### Ionisation energy screening across films with (010) faces

Calculations with LDA in SIESTA, done one candidate at a time, were used to find which of 13 films with (010) faces has an ionisation energy of 5.58 eV, within 0.10 eV. The input structures are PBE-relaxed.

Known band gaps from earlier calculations, per candidate:

| candidate | crystal structure | film | band gap (eV) |
|---|---|---|---|
| SrMgF4(010) | Cmc2_1 | 22.1 Å | 6.07 |
| Li2AlGaO4(010) | C2/m | 5.8 Å | 3.09 |
| Sc2AlInN4(010) | C2/m | 4.8 Å | 0.27 |
| YScN2(010) | C2/m | 8.3 Å | 0.28 |
| Al6SbAs4P(010) | Cm | 12.3 Å | 0.86 |
| K2Au2GeSe4(010) | Fddd | 7.0 Å | 1.86 |
| Ca4AsPI2(010) | C2/m | 8.7 Å | 1.47 |
| ZrTiPb2O6(010) | Amm2 | 8.0 Å | 2.46 |
| AlGa2SbAs2(010) | Cm | 4.2 Å | 1.49 |
| Si5Ge(010) | Imm2 | 11.7 Å, H-capped | 0.90 |
| Bi2Sb2Te5Se(010) | Cm | 6.4 Å | 0.41 |
| AlGaInAs3(010) | Imm2 | 6.2 Å | 0.31 |
| MgSiN2(010) | Pna2_1 | 9.7 Å | 2.94 |

Among films with (010) faces, a larger band gap has mostly gone with a higher ionisation energy in earlier results, so the search uses that. The first run, for Ca4AsPI2(010), gives 3.70 eV. Since the value is too low, a larger band gap is needed. Li2AlGaO4(010), with 3.09 eV, gives 6.61 eV. From a straight-line estimate the target should lie at a band gap of about 2.52 eV. Next is ZrTiPb2O6(010) (2.46 eV), giving 5.29 eV. A straight line through the last two results puts the target at a band gap of about 2.60 eV. The closest remaining candidate is MgSiN2(010) (2.94 eV), which gives 5.61 eV. That is close enough to 5.58 eV to be within the tolerance, so this crystal is the one sought.